The question for this entry: at which biaxial strain in the (0001) plane does the volume per atom of Ga2Ge2Te5 (P-3m1) reach 27.16 Å³, within 0.03 Å³? We answer it with r2SCAN+rVV10 calculations in VASP 6.6.1. Runs are possible only at -1, -0.5, 0, +0.5 and +1 %.

At 0 % the result is 26.88 Å³. Our last value was too low, and since stretching a crystal usually gives it more volume, we know where to look next. The run at +1 % gives 27.15 Å³. This is within the tolerance, and the search is complete after two runs.